### Adjusting pressure to reach a given volume per atom in AgCl (rock salt)

For AgCl (rock salt), the pressure giving a volume per atom of 20.58 Å³, within 0.04 Å³, is located through r2SCAN calculations in GPAW 26.7.0. Runs are possible only at 0, 0.5, 1, 1.5 and 2 GPa.

Run 1 is at 0 GPa: 21.31 Å³.

The value is too high. Since pressure lowers the volume per atom, the next run uses 0.5 GPa, which gives 21.11 Å³.

A straight line through the last two runs reaches the target near 1.83 GPa. The nearest available setting, 2 GPa, gives 20.56 Å³.

This is close enough to 20.58 Å³. The search is complete.